A maximum gap near the Fermi level of 0.54 eV, within 0.03 eV, is sought among 8 point defects in crystals that contain selenium. The maximum gap near the Fermi level of each candidate is obtained separately from a PBEsol calculation in Quantum ESPRESSO 7.5. For each candidate the distance to the site's neighbours is already known from earlier calculations, and these values are collected in the following table.

```
candidate   crystal structure                                                             defect  mean distance to neighbours (Å)
Pb5Se2S3                 R-3m                                                             20% Ag                           2.7161
Cd5Te4Se                  R3m                                         Li-doped, cell of 30 atoms                           2.6797
NbTl3Se2S2               Fmm2                   12.5% P, −2.4% biaxial strain in the (001) plane                           2.3799
Cd2SeS                  P-4m2  Cl-doped, +3% biaxial strain in the (001) plane, cell of 32 atoms                           2.8049
Zn2HgTe2Se              I-4m2                                         Al-doped, cell of 30 atoms                           2.6429
Zn3HgSe2S2               Pmm2                                         Te-doped, cell of 32 atoms                           2.5896
LaCuSeO                P4/nmm                                                             25% Sr                           2.4270
Zn2Cd2SeS3               P3m1                                         Hg-doped, cell of 32 atoms                           2.5492
```

Earlier results for point defects in crystals that contain selenium show that those with a larger distance to the site's neighbours mostly have a smaller maximum gap near the Fermi level, and this guides the choice of candidates.

First to be calculated is LaCuSeO with 25% Sr, which comes out at 1.64 eV.

That is too high, so a crystal with a larger distance to the site's neighbours is chosen next: Cl-doped Cd2SeS, whose distance to the site's neighbours is 2.8049 Å. It gives 0.55 eV.

This meets the target of 0.54 eV within the tolerance, so this crystal is the match, after two runs.